Calculations with WC in Quantum ESPRESSO are used to identify which of 10 crystals that contain aluminium reaches a minimum direct gap of 1.17 eV, within 0.10 eV. The candidates are treated one at a time. The atomic positions and cell shapes come from a prior relaxation at the r2SCAN level. For each candidate, the mean atomic mass is available in advance, as shown here.

```
candidate   structure  mean atomic mass (u)
Sc3AlN4          P2/m                 27.23
SrAlSnH          P3m1                 58.58
Al2AgAuO4       P-6m2                 52.85
Y2Sc3Al3N8         Cm                 31.61
YSc2AlO6        P-6m2                 30.18
Sc2AlGaO6       P-6m2                 28.26
TiMnAlPt        F-43m                 81.22
AlBN2            P3m1                 16.45
AlBN2             R3m                 16.45
LaScAl2O6       P-3m1                 33.38
```

In crystals that contain aluminium, as earlier calculations show, a higher mean atomic mass mostly coincides with a smaller minimum direct gap. The search takes this tendency as its guide.

1. The search starts with LaScAl2O6, which gives 3.70 eV.
2. With the value above the target, SrAlSnH is chosen for its higher mean atomic mass of 58.58 u. Its result is 1.22 eV.

This crystal fulfils the requirement, and no further candidates need to be examined.